**A target maximum zone-centre phonon frequency without LO shift among crystals of space group Pmmm**

The aim is to find, among 12 crystals of space group Pmmm, one with a maximum zone-centre phonon frequency without LO shift of 272 cm⁻¹ to within 10 cm⁻¹. Each candidate was calculated in turn with PBE in CP2K. For each candidate, the volume per atom from earlier calculations is as follows:

| candidate | volume per atom (Å³) |
|---|---|
| TiNbSi2 | 15.319 |
| CsPbI2Cl | 45.743 |
| ZrTiSiGe | 17.350 |
| AlCoCu | 14.324 |
| AlCuIr | 16.609 |
| Cs2Pb2I3Br3 | 48.716 |
| TiCoCuPt | 13.291 |
| VMoSi2 | 13.749 |
| ZrTaGe2 | 18.224 |
| ZnAl6Pd | 15.814 |
| CsKPdBr4 | 40.539 |
| Al2GaInNi4 | 13.165 |

Going by earlier results for crystals of space group Pmmm, candidates with a larger volume per atom should mostly have a lower maximum zone-centre phonon frequency without LO shift, so the choice is made on that basis. We began with Al2GaInNi4, which gives 334 cm⁻¹. The result is above the target, so we moved to ZrTaGe2, whose volume per atom is larger at 18.224 Å³. It gives 280 cm⁻¹. This is the crystal sought, so the search ends here.